### The biaxial strain in the (0001) plane needed for a set density of SnS2 (CdI2 type)

Search over biaxial strain in the (0001) plane for SnS2 (CdI2 type), target density 4.692 g/cm³ within 0.006 g/cm³, using LDA in ABINIT. Only -2.4, -1.6, -0.8 and 0 % are available as settings.

The first setting, 0 %, gives 4.661 g/cm³. Because stretching a crystal usually lowers its density and the current value is too low, −0.8 % is tried next. It gives 4.696 g/cm³. The target of 4.692 g/cm³ is met within tolerance, so the search stops here. For exactly 4.692 g/cm³, interpolation between runs gives about −0.709 %.